For Mg2Zn2SeS3 (P3m1), the biaxial strain in the (10-10) plane is varied until the density is 3.27 g/cm³ within 0.01 g/cm³. Each run is a BLYP+D3 calculation in SIESTA 5.4.2. Calculations are available at 0, +0.8, +1.6 and +2.4 % and at no other settings.

Run one is at 0 % and gives 3.30 g/cm³.

Current result too high, and stretching a crystal usually lowers its density, so the search moves to +0.8 %. Result: 3.27 g/cm³.

Target reached within the tolerance after two runs, so no further runs are needed.